Selecting from films with (10-10) faces by ionisation energy

Which of 10 films with (10-10) faces has an ionisation energy of 6.16 eV, within 0.10 eV? We calculate the ionisation energy candidate by candidate with r2SCAN in the unnamed code.

The following table gives the band gap of the candidates, as obtained in earlier calculations.

```
candidate,crystal structure,film,band gap (eV)
CsIBr2(10-10),R-3m,11.1 Å,2.1
AlInCu2O4(10-10),P-3m1,5.3 Å,0.9
AlAgO2(10-10),P6_3/mmc,10.0 Å,1.5
Zn3Cd3TeSe3S2(10-10),P31m,18.9 Å,1.8
LiAgCl2(10-10),R-3m,7.5 Å,2.8
Al2Ga2In2Sb3As3(10-10),–,"7 Å, Sb at the surface",0.4
In2S3(10-10),R-3c,5.7 Å,2.3
MgZnO2(10-10),R-3m,4.3 Å,1.2
LaYO3(10-10),R32,3.5 Å,3.7
Al3In3Sb2AsP3(10-10),P31m,12.6 Å,1.0
```

The choice follows a trend seen in earlier results for films with (10-10) faces. Those with a larger band gap mostly also have a higher ionisation energy. We start with LiAgCl2(10-10). The calculation gives 6.60 eV. Too high. Next comes In2S3(10-10), with a smaller band gap of 2.3 eV. We obtain 6.77 eV. With In2S3(10-10) we move away from the target despite its band gap. We keep searching. Since the result is too high, we go to a smaller band gap: Zn3Cd3TeSe3S2(10-10), at 1.8 eV, gives 5.84 eV. The last two results define a line that meets the target at a band gap of roughly 2.0 eV. We choose CsIBr2(10-10), with 2.1 eV, and get 6.11 eV. With its value inside the tolerance around the target of 6.16 eV, this crystal completes the search after four runs.